Finding the right volume per atom among crystals that contain cobalt

Which of 8 crystals that contain cobalt has a volume per atom of 12.0 Å³, to within 0.2 Å³? To find out, the volume per atom is calculated for one candidate at a time with r2SCAN in the unnamed code. The table below gives the mean atomic mass, already known, for each of the candidates.

```
candidate   structure  mean atomic mass (u)
FeCo8Ni3        P-31m                 58.62
CoNiCu4Ag2         Pm                 73.44
Nb3Co           Pm-3n                 84.41
ZrHfCo4Si4       C2/m                 61.78
Co3As           Pm-3n                 62.93
MnFeCoNi         P4mm                 57.10
Y2Ga8Co        P4/mmm                 72.23
Fe3Co2Ni7        P2/m                 58.02
```

Earlier results for crystals that contain cobalt show that those with a higher mean atomic mass mostly have a larger volume per atom as well, which helps to guide the choice.

1. The first candidate is ZrHfCo4Si4, with a volume per atom of 13.2 Å³.
2. To bring the value down, the next choice has a lower mean atomic mass: MnFeCoNi, at 57.10 u, giving 11.9 Å³.

That settles it: this is the crystal that meets the target of 12.0 Å³.